Which of 8 crystals that contain arsenic has a minimum direct gap of 0.706 eV, within 0.040 eV? We calculate the minimum direct gap one candidate at a time with HSE03 in VASP 6.6.1. The structures come from a prior relaxation with LDA.

The candidates and their known mean atomic masses:

| candidate | structure | mean atomic mass (u) |
|---|---|---|
| Ga2AsP | P3m1 | 61.34 |
| Al2GaSbAs2 | P3m1 | 65.88 |
| Al3In3Sb5As | P3m1 | 92.43 |
| GaAlAs2 | R3m | 61.64 |
| In2AsP | P3m1 | 83.88 |
| AlBAs2 | R3m | 46.91 |
| B3AsPN | P3m1 | 25.39 |
| Al2AsP | P3m1 | 39.96 |

Earlier results on crystals that contain arsenic guide the search. In that group, crystals whose mean atomic mass is higher mostly have a smaller minimum direct gap.

AlBAs2 comes first. Its minimum direct gap is 1.230 eV. The value lies above the target, so the next candidate has a higher mean atomic mass: Al2GaSbAs2 at 65.88 u, giving 0.689 eV. That matches the target 0.706 eV within the tolerance, and the search stops at this crystal after two runs.